For P (Cmce), the aim is a lattice parameter a of 3.3358 Å, within 0.0008 Å, and the pressure needed for it is sought through calculations with PBE+D3(BJ) in GPAW. Runs could be performed at 0, 0.5, 1 and 2 GPa and at no other settings.

Starting at 0 GPa, the value obtained is 3.3285 Å.

With the first run placed at the extreme end of the range and its result too low, the search could only move in one direction. 1 GPa was therefore tried next, giving 3.3362 Å.

The result falls within the tolerance, which concluded the search.

An interpolation between the runs puts exactly 3.3358 Å at about 0.948 GPa.